Which pressure gives Al2GaN3 (C222) a minimum direct gap of 3.204 eV, within 0.007 eV? Runs with PBEsol in VASP settle the question. Calculations are available only at the following settings: 0, 2.5, 5 and 7.5 GPa.

At 7.5 GPa, the first run yields 3.346 eV. Because the first setting lay at the limit of the range and the value came out too high, only one side is left to search. The run at 5 GPa gives 3.339 eV.

Still short of the target, the next run goes further, to 2.5 GPa, and yields 3.295 eV. The last step fell short of the target, so the search continues to 0 GPa, which gives 3.199 eV. The result meets the target of 3.204 eV within the tolerance, so no further run is needed. The search took four runs.